### Which of the crystals that contain chlorine has the wanted electronic permittivity?

Among 13 crystals that contain chlorine, one with an electronic permittivity of 2.1, within 0.1, is wanted. The calculations are done with PBEsol in VASP, candidate by candidate.

Earlier calculations give the minimum direct gap for every candidate, as shown in the following table.

| candidate | structure | minimum direct gap (eV) |
|---|---|---|
| CdCl2 | Pnnm | 2.707 |
| PbClF | P4/nmm | 3.362 |
| CsZnCl3 | cubic perovskite | 1.641 |
| Cs2TiBr3Cl3 | R3m | 1.708 |
| Cs2LiAgCl4 | P4mm | 3.296 |
| LiClO3 | Pnma | 4.835 |
| LiClO4 | P4_2/nmc | 5.510 |
| Rb4HCl3 | P4/mmm | 3.447 |
| Rb2PtCl6 | Fm-3m | 1.797 |
| LiCuCl2 | Pmn2_1 | 1.598 |
| CsKCl2 | Cmcm | 4.566 |
| Rb3Sb2Cl9 | P321 | 2.356 |
| K3Mo2ClO7 | P6_3/mmc | 3.317 |

Earlier results for crystals that contain chlorine show that those with a larger minimum direct gap mostly have a lower electronic permittivity. We use this to guide the choice of the next candidate. The first candidate is Rb4HCl3, with an electronic permittivity of 2.5. That is too high. Moving to a larger minimum direct gap, we take CsKCl2, whose minimum direct gap is 4.566 eV. Its result is 2.5. Since the result is above the target, we look for a larger minimum direct gap. LiClO4, at 5.510 eV, gives 2.1. Since this is close enough to 2.1, we have found the crystal and stop here after three runs.